# Search for a specified minimum direct gap among crystals of space group P2_1/m that contain oxygen

Among 10 crystals of space group P2_1/m that contain oxygen, a crystal with a minimum direct gap of 3.183 eV within 0.090 eV is sought. The minimum direct gap is obtained for one candidate after another from rev-vdW-DF2 calculations in VASP. The mean atomic mass of each candidate is already known and is listed below.

\begin{tabular}{lr}
\hline
candidate & mean atomic mass (u) \\
\hline
Tl4O3 & 123.65 \\
MgSnO2 & 43.75 \\
Pb3SO6 & 74.97 \\
PbSeO3 & 66.83 \\
SbAsO4 & 43.45 \\
AgCNO & 37.47 \\
Pb3SeO6 & 79.66 \\
Cd3SO6 & 46.53 \\
Sn2PbO3 & 82.10 \\
Pb3TeO6 & 84.52 \\
\hline
\end{tabular}

Earlier results for crystals of space group P2_1/m that contain oxygen show that those with a higher mean atomic mass mostly have a smaller minimum direct gap. This guides the choice of the next candidate.

Starting with Pb3SO6, the calculation yields a minimum direct gap of 2.913 eV. Since the result falls short of the target, the next candidate should have a lower mean atomic mass. This is PbSeO3 (66.83 u), which gives 2.873 eV. Against the expected tendency, PbSeO3 gives a result further from the target. The mean atomic mass evidently does not determine the outcome on its own, and the search proceeds. To raise the result, the next crystal has a lower mean atomic mass: Cd3SO6, at 46.53 u. Its calculation gives 0.211 eV. The value for Cd3SO6 departs from the target in the direction opposite to that expected. Factors other than the mean atomic mass are therefore involved. The search is continued. With the result too low, a candidate with a lower mean atomic mass is selected, namely AgCNO at 37.47 u. It yields 3.231 eV. The search is therefore complete, with this crystal as the result after four runs.